The question is this. At which pressure does the volume per atom of Ti3Nb2N5 (R-3m) reach 9.96 Å³, within 0.02 Å³? We answer it with calculations using PET-OMat-S in UPET 0.3.1. Only a fixed set of settings can be run: 0, 3, 6 and 12 GPa.

Our first run is at 0 GPa. It yields 10.17 Å³.

Here the result is too high. Since pressure lowers the volume per atom, we can tell where to look rather than guess. The next run uses 6 GPa, and it yields 9.95 Å³.

This is within the tolerance of the target, so the search ends after two runs.